## Volume per atom of FeNiPd2 (P4/mmm) as a function of biaxial strain in the (001) plane, and where it meets the target

Using PBEsol in GPAW 26.7.0, I looked for the biaxial strain in the (001) plane that brings the volume per atom of FeNiPd2 (P4/mmm) to 12.939 Å³, to within 0.020 Å³. Keep in mind that we can run it at -1, 0, +1 and +2 %, and at no other setting.

I started at 0 %, which gave 12.997 Å³. The value so far is too high. Since stretching a crystal usually gives it more volume, the next setting belongs on the side that corrects this, so I tried -1 %, which gives 12.895 Å³. The search ends without a setting that meets the tolerance. The target of 12.939 Å³ falls between the results for -1 % and 0 %, which are neighbours among the available settings, yet neither is close enough. The nearer one is -1 %, with 12.895 Å³, and a straight line between the two results reaches the target at about -0.6 %.